**Screening crystals that contain tellurium for a target density**

The search looked for a density of 5.67 g/cm³, within 0.10 g/cm³, among 11 crystals that contain tellurium. Each candidate was calculated in turn in UPET at the PET-MAD-S 1.6 level. The candidates are listed below with their known mean atomic mass.

| candidate | structure | mean atomic mass (u) |
|---|---|---|
| ZnCdTe2 | Pmn2_1 | 108 |
| InCuTe2 | R3m | 108 |
| Mg2Zn3PbTe6 | P3m1 | 101 |
| Zn5TeSe2S2 | I4mm | 68 |
| AgInTe2 | I-42d | 119 |
| CdSnTeSe | R3m | 109 |
| Cd4HgTe5 | I-4 | 129 |
| Pb3TeSeS | P3m1 | 143 |
| K2Te | antifluorite | 69 |
| Ag3SbTe4 | C2/m | 119 |
| NaLiGa2Te4 | P-42c | 85 |

Earlier results for crystals that contain tellurium showed that those with a higher mean atomic mass mostly had a higher density, and this guided the choice of candidates.

The calculation for NaLiGa2Te4, the starting candidate, gave 4.42 g/cm³.

The value lay below the target, so ZnCdTe2, with a higher mean atomic mass (108 u), followed. It gave 5.67 g/cm³.

With this result the crystal sought was found, and no further candidates were calculated.